# Solving for biaxial strain in the (001) plane at a prescribed density of Ga2O3 (C2/m)

Question: at which biaxial strain in the (001) plane does the density of Ga2O3 (C2/m) reach 5.99 g/cm³, within 0.02 g/cm³? Answered by calculations with PET-OMAD-S+D3(BJ) in UPET. Restriction: the setting is limited to -2, -1, 0, +1 and +2 %.

At +2 %, the first run gives 5.82 g/cm³.

The value is too low. Given that stretching a crystal usually lowers its density, the appropriate next setting is 0 %. The run with 0 % gives 5.98 g/cm³.

The result lies within the tolerance around the target 5.99 g/cm³. The search stops after two runs.